Which biaxial strain in the (001) plane brings the in-plane stress of GaInP2 (P-4m2) to 2.017 GPa, within 0.200 GPa? Calculations with PBEsol, carried out in Quantum ESPRESSO, settle this. The available runs are limited to -2, -1, +1 and +2 %.

Starting at -1 %, we obtain -1.130 GPa. The value so far is too low. It is known that more stretching needs more tensile stress. The next setting is therefore +1 %, on the side this points to. It gives 1.055 GPa.

A straight line through the last two runs reaches the target at about +1.9 %. The nearest available setting is +2 %, and it gives 2.039 GPa. The result of 2.039 GPa at +2 % meets the target. In total, three runs were needed.